Selection of a crystal with a chosen volume per atom from crystals that contain mercury

Among 14 crystals that contain mercury, one is sought whose volume per atom equals 31.129 Å³ to within 0.600 Å³. Candidates are calculated one by one with r2SCAN+D3(BJ) in VASP. Listed below is the mean atomic mass, already available, for each candidate.

| candidate | structure | mean atomic mass (u) |
|---|---|---|
| HgS | P3_221 | 116 |
| Zn5Hg2TeS6 | R3m | 75 |
| Mg4ZnHgAs4 | P3m1 | 66 |
| HgSe | P3_221 | 140 |
| Au2HgSiTe4 | I-42m | 142 |
| HgO | P3_221 | 108 |
| Hg3Bi2S2Cl8 | C2/m | 91 |
| Hg2SeS | P2_1/m | 128 |
| HgPbSe2 | R3m | 141 |
| MgHg2SnO5 | P3m1 | 69 |
| HgTe | P3_221 | 164 |
| ZnHgSe2 | P-4m2 | 106 |
| Hg2TeO3 | Pma2 | 96 |
| ZnHgSe2 | P-3m1 | 106 |

Among crystals that contain mercury, a higher mean atomic mass has mostly gone with a larger volume per atom in earlier results. The choice of candidates follows this. MgHg2SnO5 is calculated first and gives a volume per atom of 13.581 Å³. The value lies below the target. Next comes HgTe, which has a higher mean atomic mass, namely 164 u, and gives 31.210 Å³. The search is complete. This crystal is the one that was looked for.